This entry determines the biaxial strain in the (0001) plane at which the minimum direct gap of BiBr3 (P6_322) reaches 2.44 eV, within 0.01 eV, using r2SCAN+D3(BJ) calculations in VASP. The data cover the settings -4.5, -3, -1.5 and 0 % and no others.

At 0 %, the starting point, the result is 2.56 eV. Too high a value at the very first setting, which lies at one end of the range, leaves settings on one side only. Of these, -1.5 % is tried next and gives 2.53 eV.

The last step went the right way but not far enough, so the next run goes further, to -4.5 %. It gives 2.44 eV. Here the result is close enough to 2.44 eV to fall within the tolerance, which ends the search.